## Finding the biaxial strain in the (0001) plane that gives Ga2In2Se3S (P3m1) a chosen density

The aim is to set the biaxial strain in the (0001) plane so that Ga2In2Se3S (P3m1) reaches a density of 5.111 g/cm³, to within 0.006 g/cm³. Calculations with PET-OMat-S+D3(BJ) in UPET are used for this. Only a fixed set of settings is allowed: -1.5, -1, -0.5 and 0 %.

A first calculation at 0 % gives 5.073 g/cm³. The result so far is too low. Physics gives a guide here: stretching a crystal usually lowers its density. Following it, we choose -1 % and obtain 5.149 g/cm³. Fit a straight line to the last two points. It meets the target at about -0.50 %. So the next run is at -0.5 %, the nearest setting, and gives 5.111 g/cm³. The result of 5.111 g/cm³ at -0.5 % is within tolerance. That took three runs in all.